Calculations with PBEsol in VASP 6.6.1 serve to find the share of N replaced by P that brings the density of RbTiCuN2 (P-4m2) to 4.579 g/cm³, to within 0.050 g/cm³. Calculations are available only at 0, 25, 50, 75 and 100 %, so the answer must be chosen from these settings.

In the first run, at 100 %, the value obtained is 3.491 g/cm³. The opening run, at the outermost setting, returned a value that is too low. The remaining candidates all lie on one side of it, so 50 % follows, with a result of 4.015 g/cm³. As the previous step helped but did not suffice, the setting is moved on to 0 %. The result is 4.562 g/cm³. This meets the target of 4.579 g/cm³ within the tolerance, and no further runs are needed.